Finding the biaxial strain in the (0001) plane at which ZnS (wurtzite) reaches a target phonon-limited electron mobility at 300 K in the strained plane

We look for the biaxial strain in the (0001) plane at which ZnS (wurtzite) has a phonon-limited electron mobility at 300 K in the strained plane of 423 cm²/(V s). A difference of 2 cm²/(V s) is allowed. The runs use PBEsol in Quantum ESPRESSO. The mobility also draws on other calculations: HSE06 bands from VASP, and GGA electron–phonon couplings from Quantum ESPRESSO. The available settings are 0, +1, +2 and +3 %. Runs at any other setting are not possible.

The first setting is 0 %. It gives 451 cm²/(V s). The first run used the setting at one end of the range, and its result was too high. Only settings on one side remain. The next run uses +2 % and gives 422 cm²/(V s).

That is within the tolerance, so the search stops here. If we interpolate between the runs, we get 423 cm²/(V s) exactly at about +1.93 %.